**The biaxial strain in the (001) plane at which Ni2PdPtGe4 (Pm) attains a chosen volume per atom**

Using CP2K 2026.2 with PBE, we looked for the biaxial strain in the (001) plane at which Ni2PdPtGe4 (Pm) attains a volume per atom of 15.666 Å³, accepting results within 0.020 Å³. Runs are available at -1, 0, +1 and +2 % and at no other settings.

At 0 %, the starting point, the result is 15.398 Å³.

The value so far is too low. Since stretching a crystal usually gives it more volume, the next run moved to +2 %, which gave 15.679 Å³.

That result lies within the tolerance, and no further runs were needed. The search took two runs in total.

For exactly 15.666 Å³, interpolating between the runs gives a setting of about +1.91 %.